# Finding the biaxial strain in the (010) plane that gives ZrTiPb2O6 (Pmm2) a chosen density

Calculations in SIESTA 5.4.2 with LDA+U are used here. They should find the biaxial strain in the (010) plane at which ZrTiPb2O6 (Pmm2) reaches a density of 8.137 g/cm³, within 0.008 g/cm³. Only a limited set of settings is available. It consists of 0, +0.5, +1 and +1.5 %.

We start at 0 %. The result is 8.193 g/cm³.
Our value is too high. Because stretching a crystal usually lowers its density, the search moves toward +0.5 %. That run gives 8.139 g/cm³.
The result matches 8.137 g/cm³ within the tolerance. We stop here.